The goal is the share of Si replaced by V at which MgZnSi2O6 (R3) has a gap between filled and empty levels of 2.372 eV, to within 0.900 eV. Each run uses PBEsol in VASP. Only 0, 7.14, 12.5 and 25 % are open to calculation.

The first setting tried is 25 %. It yields 0.036 eV.

The value from the first run is too low. That run used an extreme setting, so every remaining setting lies on one side. We try 12.5 % next and get 0.247 eV.

The step helped but fell short. Continuing to 0 % gives 4.560 eV.

A straight line through the last two runs reaches the target near 6.3 %. The nearest available setting is 7.14 %, which gives 0.289 eV.

No available setting works. The results for 0 % and 7.14 % straddle the target of 2.372 eV, yet neither is within the tolerance. We report 7.14 %, which gives 0.289 eV. A linear estimate places the target at about 3.7 %.